# Setting the biaxial strain in the (001) plane to get the target volume per atom for Cd2SeS (P-4m2)

My goal was a volume per atom of 25.859 Å³ for Cd2SeS (P-4m2), within 0.020 Å³, by adjusting the biaxial strain in the (001) plane. I did the calculations in GPAW at the PBEsol level. The settings available to me are -2.4, -1.6, -0.8 and 0 %, and nothing in between.

My first run, at 0 %, gave 26.254 Å³.
The last result was too high, and since stretching a crystal usually gives it more volume, -1.6 % was the sensible next setting. That run gave 26.007 Å³.
Following a straight line through the last two results, I expected the target near -2.56 %. So I tried -2.4 %, the nearest setting, and got 25.868 Å³.
This is close enough to 25.859 Å³, and the search ended with that run.